Using r2SCAN in VASP 6.6.1, I look for the strain along [110] under uniaxial stress at which BaSrTi2O6 (Fm-3m) reaches a uniaxial stress of −3.215 GPa, within 0.300 GPa. I can run calculations only at the following settings: -1, -0.5, +0.5 and +1 %.

At −0.5 %, the result is −1.522 GPa. So far the result is too high. Because more stretching needs more tensile stress, the next run used −1 %. It gives −3.076 GPa. The value is close enough to −3.215 GPa, so I end the search after two runs.